Sought: the share of W replaced by Mn that brings the lattice parameter c of ReW (Cmmm) to 4.388 Å, within 0.001 Å. Each run uses PBEsol in VASP. Runs are restricted to 0, 6.25, 12.5 and 25 %, and the search is confined to these settings.

The first run, at 25 %, gives 4.374 Å. The search began at the limit of the available settings, and the result there was too low. With only one direction left open, the next run took 6.25 % and returned 4.393 Å. Drawing a straight line through the last two results puts the target near 11.2 %. The run at 12.5 %, the nearest setting, gives 4.388 Å. Since the result is within the tolerance, the search ends.